### Selecting among crystals that contain selenium a crystal with a prescribed minimum direct gap

Among 10 crystals that contain selenium, one is sought whose minimum direct gap equals 3.6 eV within 0.1 eV. The candidates are calculated one after the other with HSE06@PBE in GPAW. Prior to the calculations, each crystal structure had been relaxed with PBEsol.

For each candidate, the already known mean atomic mass is listed below.

<table>
<tr><th>candidate</th><th>structure</th><th>mean atomic mass (u)</th></tr>
<tr><td>MgCdSe2</td><td>R3m</td><td>73.7</td></tr>
<tr><td>MgZnSeS</td><td>Pmm2</td><td>50.2</td></tr>
<tr><td>Bi2Sb2Te5Se</td><td>Cm</td><td>137.8</td></tr>
<tr><td>Hg3PbTe2Se2</td><td>Cm</td><td>152.8</td></tr>
<tr><td>Zn4HgSe2S3</td><td>Cm</td><td>71.6</td></tr>
<tr><td>LaBiSe2O</td><td>P4/nmm</td><td>104.4</td></tr>
<tr><td>Na2Li2SeS</td><td>R3m</td><td>28.5</td></tr>
<tr><td>CaAl2Se4</td><td>I-4</td><td>58.6</td></tr>
<tr><td>CaIn2Se4</td><td>I-4</td><td>83.7</td></tr>
<tr><td>SnSe2</td><td>Fd-3m</td><td>92.2</td></tr>
</table>

Among crystals that contain selenium, the minimum direct gap has in earlier results mostly fallen as the mean atomic mass rises, and the search is guided accordingly.

The first candidate is MgCdSe2, whose minimum direct gap comes out as 2.2 eV. Since the value is too low, a candidate with a lower mean atomic mass is chosen, namely Na2Li2SeS (28.5 u). The calculation gives 3.6 eV. The result matches the target of 3.6 eV within the tolerance, so this crystal is the one looked for, found after two runs.